To find a band gap of 2.48 eV, within 0.20 eV, among 10 crystals that contain fluorine, I ran G0W0@PBE calculations in VASP for one candidate after another. These values refer to structures relaxed beforehand with PBE.

The candidates and their known mean atomic masses are as follows.

```
candidate,structure,mean atomic mass (u)
KAsF6,R-3,28.50
KAlF4,I-4m2,23.68
KGaF4,I-4m2,30.80
LiAgF2,I-42d,38.20
Na2CaOF2,P4/mmm,23.34
BaF2,fluorite,58.44
Li2ClF,P4/mmm,17.08
HfGaN2F,P-6m2,59.05
RbF,CsCl type,52.23
K2PtF6,P-3m1,43.03
```

Earlier results for crystals that contain fluorine show that those with a higher mean atomic mass mostly have a smaller band gap, and this is used to guide the choice of candidates.

1. The first candidate is KGaF4, with a calculated band gap of 9.43 eV.
2. The value is too high. Moving to a higher mean atomic mass, the next candidate was HfGaN2F, with 59.05 u, and it gave 2.44 eV.

This crystal is accordingly the one that was being looked for, and no further candidates need to be examined.